For WSi2 (I4/mmm), find the pressure at which the mean nearest-neighbour distance comes to 2.6078 Å within 0.0010 Å. Each run is a calculation with PBE in VASP. Results can be obtained for 0, 2, 4, 6 and 8 GPa, and for no other settings.

At 8 GPa, the first run gives 2.5927 Å. So far the result is too low, and pressure usually brings the atoms closer together. This points to 4 GPa as the next setting. It gives 2.6027 Å.

By a linear estimate from the last two runs, the target lies near 2.0 GPa. The closest setting available, 2 GPa, gives 2.6080 Å. Since this lies within the tolerance of the target value, no further runs are needed.